**BaZnSeO (Pm): finding the biaxial strain in the (001) plane that gives a target in-plane stress**

This study searches for the biaxial strain in the (001) plane that brings the in-plane stress of BaZnSeO (Pm) to 1.7 GPa, to within 0.2 GPa, using PBE calculations in the unnamed code. Runs can be performed at -3, -1.5, +1.5 and +3 %, and at no settings in between.

The first run, at -1.5 %, gives -1.0 GPa. At this point the result is too low. It is known that more stretching needs more tensile stress. This points the search toward +1.5 %, where the value is 0.9 GPa. According to a straight line through the previous two runs, the target lies at about +2.8 %. At +3 %, the setting closest to this, the calculation gives 1.6 GPa. The result lies within the tolerance, and the search is complete after three runs.

All runs are collected in the following table in the order in which they were carried out.

| strain (%) | in-plane stress (GPa) |
|---|---|
| -1.5 | -1.0 |
| 1.5 | 0.9 |
| 3 | 1.6 |